Among 10 films with (0001) faces, one with a work function of 5.4 eV, within 0.1 eV, is sought. Calculations use PBE in VASP, one candidate per run.

Mean nearest-neighbour distance for each candidate, from earlier calculations:

| candidate | crystal structure | film | mean nearest-neighbour distance (Å) |
|---|---|---|---|
| Te(0001) | P3_121 | 7.9 Å | 2.72 |
| Ni(0001) | hcp | 16.3 Å | 2.48 |
| NiRhIr(0001) | – | 13 Å, Rh at the surface | 2.57 |
| Cu5Pd2(0001) | – | 15 Å, Pd at the surface | 2.57 |
| Cu3Sn(0001) | P6_3/mmc | 4.3 Å | 2.63 |
| LiZn3(0001) | P6_3/mmc | 4.4 Å | 2.70 |
| Co2Cu(0001) | – | 12 Å, Cu at the surface | 2.45 |
| TiCoO3(0001) | R-3 | 4.7 Å | 1.87 |
| Co(0001) | P6_3/mmc | 14.1 Å | 2.44 |
| In3Ni2(0001) | P-3m1 | 5.4 Å | 2.70 |

Earlier results for films with (0001) faces show that a larger mean nearest-neighbour distance mostly goes with a smaller work function. This guides the choice among films with (0001) faces.

The first candidate is Te(0001), with a work function of 4.6 eV. To raise the value, a crystal with a smaller mean nearest-neighbour distance is taken: Co(0001), at 2.44 Å. Its result is 4.9 eV. By a linear estimate from the last two results, the target lies at a mean nearest-neighbour distance near 1.97 Å. TiCoO3(0001), at 1.87 Å, is the closest remaining candidate and gives 5.4 eV. This is the crystal sought, and the search ends.